Our question concerns AlGa (P4/mmm): which pressure yields a Fermi velocity of 14.927 ×10⁵ m/s within 0.030 ×10⁵ m/s? We proceed by running rVV10 calculations in VASP. Calculations are available only at 0, 2, 4, 6 and 8 GPa, so the answer has to be one of these settings.

At 0 GPa, the starting point, the result is 14.468 ×10⁵ m/s. Too low at the outermost setting: the remaining candidates all lie on one side. Moving to 2 GPa, we obtain 14.616 ×10⁵ m/s.

The linear estimate from the last two runs is about 6.2 GPa. The nearest setting we can use is 6 GPa, giving 14.911 ×10⁵ m/s. With 14.911 ×10⁵ m/s at 6 GPa, the target of 14.927 ×10⁵ m/s is met, after three runs.

All of the calculations mentioned so far appear below, listed in the order in which they were run.

\begin{tabular}{lr}
\hline
pressure (GPa) & mean Fermi velocity (×10⁵ m/s) \\
\hline
0 & 14.468 \\
2 & 14.616 \\
6 & 14.911 \\
\hline
\end{tabular}